Which of the crystals of space group P4/nmm has the wanted minimum direct gap

I searched 11 crystals of space group P4/nmm for a minimum direct gap of 5.04 eV, allowing 0.20 eV either way, calculating one candidate at a time with WC in GPAW. From earlier calculations I already have the mean nearest-neighbour distance of every candidate. They are listed here:

| candidate | mean nearest-neighbour distance (Å) |
|---|---|
| KMgP | 2.88 |
| NaMgSb | 2.98 |
| SrIF | 2.79 |
| BaIF | 2.97 |
| BaBrF | 2.89 |
| KCaBi | 3.32 |
| SrBrF | 2.73 |
| SrClF | 2.67 |
| KMgBi | 3.21 |
| KMgSb | 3.14 |
| KMgAs | 2.96 |

Among crystals of space group P4/nmm, the earlier calculations mostly pair a larger mean nearest-neighbour distance with a smaller minimum direct gap. I applied this rule only to crystals of space group P4/nmm when choosing the next candidate. The first candidate was KMgBi. Its minimum direct gap came out as 0.53 eV. The value lies below the target, so I went on to SrBrF, whose mean nearest-neighbour distance is smaller (2.73 Å). It gave 5.05 eV. This crystal is the one I was looking for, so the search ends here.